### Candidates for a given Debye temperature among crystals of space group P31m

The question addressed is which of 13 crystals of space group P31m has a Debye temperature of 659 K, within 20 K. The Debye temperature is calculated one candidate at a time with r2SCAN in the unnamed code.

Earlier calculations provide the mean nearest-neighbour distance of every candidate, as shown below.

```
candidate   mean nearest-neighbour distance (Å)
In6AsN5                                  2.1988
MgCd5SeS5                                2.5164
Al3Ga2InN6                               1.9215
Si2GeSn                                  2.4345
GaIn5N6                                  2.0702
Si2SnC                                   2.0175
Cd5HgSeS5                                2.5552
AlGa3In2N6                               1.9494
AlGa2In3P6                               2.4143
SiGe6Sn5                                 2.5437
Al2Ga3InN6                               1.9295
Al5GaAs6                                 2.4554
Al5InP6                                  2.3823
```

For crystals of space group P31m, it is known from earlier results that a larger mean nearest-neighbour distance mostly goes with a lower Debye temperature. Candidates are chosen with this in mind.

A first calculation was made for AlGa2In3P6, giving 368 K. To bring the result up, a candidate with a smaller mean nearest-neighbour distance is needed. The next calculation is for Al3Ga2InN6, with a mean nearest-neighbour distance of 1.9215 Å, and gives 679 K. This crystal is therefore taken to be the one sought, and the search is concluded after two runs.